Which of 15 films that contain tellurium has an ionisation energy of 6.58 eV, within 0.06 eV? The ionisation energy is calculated with HSE06@PBE in GPAW 26.7.0, one candidate at a time. Structures were relaxed beforehand with PBE. Table of band gaps for the candidates, taken from earlier calculations:

```
candidate          crystal structure                     film  band gap (eV)
Cd3TeSeS(010)                   Imm2                   11.1 Å            1.7
ZnBe3TeSe2S(010)                  Cm                   11.4 Å            2.5
CdTe(110)                          –  12 Å, Te at the surface            1.9
Ge4SnTe4S(010)                    Cm                    4.2 Å            1.3
Ge3TeSeS(010)                     Cm                    6.0 Å            1.1
ZnCdHgTe3(010)                  Imm2                   11.4 Å            1.6
K4Na2Te3(110)                      –    8 Å, K at the surface            2.5
HgWTeO6(100)                 P-42_1m                    5.3 Å            4.4
Cd3Te2S(100)                   I-4m2                    4.5 Å            2.3
Cd4Te3Se(010)                     Cm                    4.6 Å            2.8
ZnBeTeS(11-20)                   R3m                    3.9 Å            4.1
Na2Ag4Te3(110)                     –   8 Å, Ag at the surface            1.0
ZrGeTe4(110)                  Cmc2_1                    3.8 Å            2.0
Bi2Sb2Te3Se3(010)                 Cm                    4.2 Å            2.4
LiInTe2(110)                   I-42d                    4.6 Å            2.4
```

For films that contain tellurium, a larger band gap has mostly gone with a higher ionisation energy in earlier results. This guides the choice here. The first crystal calculated is K4Na2Te3(110), giving 4.06 eV. Too low, so next a crystal with a larger band gap: HgWTeO6(100) (band gap 4.4 eV), which gives 8.26 eV. That is above the target. Moved to a smaller band gap with Cd4Te3Se(010), at 2.8 eV. Result: 6.12 eV. Result below target. Next candidate ZnBeTeS(11-20), whose band gap of 4.1 eV is larger. It gives 6.56 eV. This is the crystal sought (target 6.58 eV). Search stopped after four runs.